Finding the pressure that gives Ga5InAs3P3 (P3m1) a chosen density

For Ga5InAs3P3 (P3m1), the density should reach 4.61 g/cm³, give or take 0.01 g/cm³. The setting varied is the pressure, and each run uses GFN1-xTB in tblite. Runs are available only at the following settings: 0, 1.5, 3 and 4.5 GPa.

The first run, at 3 GPa, gives 4.81 g/cm³.
Going to 0 GPa is the natural next step, because the value is too high and pressure raises the density. The run at 0 GPa gives 4.61 g/cm³.
This is close enough to 4.61 g/cm³, so no further runs are needed.